Sought: a crystal among 12 crystals of space group P4/mmm that contain platinum with a mean nearest-neighbour distance of 2.5389 Å, to within 0.0090 Å. Calculations use EAM in LAMMPS 22 Jul 2025, one candidate after another.

The table gives the mean atomic mass, already known, for every candidate.

| candidate | mean atomic mass (u) |
|---|---|
| FeCo2Pt3 | 126 |
| FePd6Pt | 111 |
| Fe6PdPt | 80 |
| FePdPt2 | 138 |
| Fe6AuPt | 91 |
| FeCuPt2 | 127 |
| CoPt | 127 |
| FeCoNi5Pt | 75 |
| AgPt | 151 |
| Fe6CoPt | 74 |
| FeCoNiPt | 92 |
| Fe4CoPt5 | 126 |

Earlier results for crystals of space group P4/mmm that contain platinum link mean atomic mass and mean nearest-neighbour distance: where the mean atomic mass is higher, the mean nearest-neighbour distance is mostly larger. This rule guides the search.

1. The first calculation, for FeCoNi5Pt, gives 2.4909 Å.
2. The value falls short, so the next candidate has a higher mean atomic mass: Fe6AuPt (91 u), giving 2.5779 Å.
3. A linear estimate puts the target near a mean atomic mass of 84 u, so Fe6PdPt, the nearest remaining at 80 u, comes next. The result is 2.5735 Å.

After three runs, the search ends without a match. The results and the search rule point to a mean atomic mass between 75 u and 80 u, and none of the remaining untried candidates lies in that range. The closest was Fe6PdPt, with 2.5735 Å.